Selecting from crystals of space group I-4m2 by mean nearest-neighbour distance

The candidates are 10 crystals of space group I-4m2. The goal is a mean nearest-neighbour distance of 2.684 Å, within 0.030 Å. Each candidate is calculated separately with vdW-DF-C09 in SIESTA. The mean atomic mass of every candidate is already known and is listed below.

```
candidate  mean atomic mass (u)
TiSi4C5                      22
VWO4                         50
GeBiSbS4                     76
MgZn2O3                      34
MgZn2Te3                     90
In2BAsP2                     63
TaWO4                        71
InAg2IN2                     81
Mg4CdS5                      37
NbWO4                        57
```

Among crystals of space group I-4m2, a higher mean atomic mass mostly goes with a larger mean nearest-neighbour distance. The search uses this to choose the next candidate. Candidate one is NbWO4. It yields 1.993 Å. This result is too low. The next candidate therefore has a higher mean atomic mass. It is MgZn2Te3, with a mean atomic mass of 90 u. Its result is 2.696 Å. The target of 2.684 Å is met by this crystal. The search stops after two runs.